## Search over strain along [0001] under uniaxial stress for a target minimum direct gap in Mg8SeS7 (P3m1)

Calculations with r2SCAN in VASP were used to determine at which strain along [0001] under uniaxial stress the minimum direct gap of Mg8SeS7 (P3m1) comes to 3.37 eV, within 0.01 eV. The crystal structures used here had been relaxed beforehand with PBEsol. Runs are available at -1, -0.5, 0, +0.5 and +1 % and at no other settings, which means the setting in question can only be one of these.

At 0 %, the first value obtained is 3.45 eV. As the result is too high and the direction of change is not yet known, the next run is placed at -1 %, which yields 3.52 eV.

A linear estimate from the last two results places the target near +1.14 %. The closest setting available is +1 %, where the value is 3.37 eV. This lies within the tolerance, so the search ends here after three runs.